A crystal with a shear modulus of 102 GPa (tolerance 4 GPa) is sought among 9 crystals that contain molybdenum. Each candidate is calculated in turn, using PBEsol in the unnamed plane-wave code.

From earlier calculations, the formation energy is available for every candidate. These values are tabulated below.

```
candidate,structure,formation energy (eV/atom)
MoB2,P6/mmm,-0.3428
TiPtMo2,P4_2/mmc,-0.3393
Nb4MoCN4,P3m1,-0.9812
WMoSi2Ge2,P4mm,-0.3087
NbMo2,P4/mmm,-0.1038
Nb4MoC2N3,P-6m2,-0.9053
Ta2Mo3,R-3m,-0.1721
TiAlMo2,P4/mmm,-0.1027
TaNbMo4,Cmmm,-0.1416
```

In earlier results for crystals that contain molybdenum, the shear modulus is mostly lower where the formation energy is higher. This was taken as a guide for the search among crystals that contain molybdenum. First run, Nb4MoC2N3: shear modulus 203 GPa. Too high. Next is WMoSi2Ge2, whose formation energy is higher (−0.3087 eV/atom). Result: 169 GPa. Above target, hence a candidate with a higher formation energy: TiAlMo2 (formation energy −0.1027 eV/atom) gives 77 GPa. A straight line through the last two results puts the target at a formation energy of about −0.1587 eV/atom. Of those left, Ta2Mo3 comes nearest (−0.1721 eV/atom) and gives 104 GPa. This result meets the target of 102 GPa, so the crystal sought has been found, after four runs.